## Selection of bismuth-doped crystals by substitution energy

For 12 bismuth-doped crystals, the substitution energy is calculated successively with SevenNet-l3i5 in SevenNet until one is found with a value of 6.89 eV, within 0.30 eV. Earlier calculations provide the change in volume per atom of each candidate, as listed in the following table.

| candidate | crystal structure | defect | change in volume (%) |
|---|---|---|---|
| Hf3N4 | I-43d | Bi-doped, cell of 28 atoms | 3.608 |
| MgCu4Sn | F-43m | Bi-doped, cell of 24 atoms | 1.400 |
| FeCo | CsCl type | Bi-doped, cell of 32 atoms | 3.652 |
| PbTe | rock salt | Bi-doped, cell of 32 atoms | −0.104 |
| HfNbCN | R3m | Bi-doped, cell of 28 atoms | 3.640 |
| Ge | Pm-3m | Bi-doped, cell of 32 atoms | 3.370 |
| Ag2GeS3 | Cmc2_1 | Bi-doped, cell of 36 atoms | 2.455 |
| TiGeO4 | Pnc2 | Bi-doped, cell of 24 atoms | 7.113 |
| Zn3CdSeS3 | R3m | Bi-doped, cell of 32 atoms | 1.655 |
| MgGeP2 | I-42d | Bi-doped, cell of 40 atoms | 1.777 |
| ScAuSn | half-Heusler | Bi-doped, cell of 24 atoms | 0.804 |
| TaWN2 | Pmm2 | Bi-doped, cell of 24 atoms | 2.362 |

The choice of candidates rests on earlier findings for bismuth-doped crystals, according to which their changes in volume per atom and substitution energies mostly increase together. Starting with Bi-doped TaWN2, the calculated substitution energy amounts to 5.97 eV. This result is too low, so a crystal with a larger change in volume per atom is taken next: Bi-doped Ge, whose change in volume per atom is 3.370 %. It gives 0.48 eV. The calculation for Bi-doped Ge departs from the target rather than approaching it. This indicates that other factors besides the change in volume per atom play a part. The search goes on. As the result is too low, Bi-doped TiGeO4 is chosen next, its change in volume per atom of 7.113 % being larger. It produces 6.89 eV. This crystal is therefore the one sought, and the search concludes.